The share of In replaced by Ga giving AlIn4As5 (Cm) a volume per atom of 26.688 Å³ (within 0.200 Å³) is sought. Each run uses PBE in VASP. Runs are available only at 0, 37.5, 62.5, 87.5 and 100 %.

First run at 87.5 % gives 24.243 Å³. Low by more than the tolerance. Second point at 62.5 %: 25.426 Å³.

A line through the last two results gives about 36 %. Nearest setting is 37.5 %, result 26.590 Å³. The result is close enough to 26.688 Å³. Search ends.